## Which of the crystals that contain chlorine reaches a target band gap

This brief searches 13 crystals that contain chlorine for one whose band gap is 2.6 eV, to within 0.2 eV. Each candidate is calculated in turn with AM05, using Quantum ESPRESSO. The structures used here come from an earlier relaxation with PBEsol. The candidates and their known values of the mean atomic mass are given below.

| candidate | structure | mean atomic mass (u) |
|---|---|---|
| Cs2GaTlCl6 | Fm-3m | 75 |
| KClO3 | P2_1/m | 25 |
| Li2HClO | Pnma | 13 |
| Cs2GaAgCl6 | Fm-3m | 66 |
| K5ICl4 | R-3m | 46 |
| PbClF | P4/nmm | 87 |
| Cs2LiGaCl6 | Fm-3m | 56 |
| Ru2NClF2 | Pmmm | 48 |
| Cs2CdPbBr3Cl3 | R3m | 93 |
| Tl2GeSnCl6 | P4/mmm | 81 |
| Cs2GaAuCl6 | Fm-3m | 75 |
| Cs2GaCuCl6 | Fm-3m | 61 |
| KCl | rock salt | 37 |

The choice here is guided by earlier results for crystals that contain chlorine: a higher mean atomic mass mostly comes with a smaller band gap.

The first candidate is KClO3, and its band gap comes out as 5.4 eV. Since the value is too high, we turn to Cs2LiGaCl6, with a higher mean atomic mass of 56 u. The result is 2.6 eV. This crystal is the one that was looked for, and the search ends here.